# Finding the pressure that gives ReMo3Se4S4 (P3m1) a chosen lattice parameter a

The aim is a lattice parameter a of 3.157 Å for ReMo3Se4S4 (P3m1), within 0.002 Å, and the setting to vary is the pressure. Each run is a PBE+D3(BJ) calculation in GPAW. The runs I have available cover 0, 1, 2 and 4 GPa and nothing in between.

To start, I take 2 GPa and get 3.176 Å. I have a value that is too high. Because pressure usually shortens the lattice parameters, the next setting to try is 4 GPa, and it yields 3.157 Å. This is close enough to the target of 3.157 Å, and the search ends after two runs.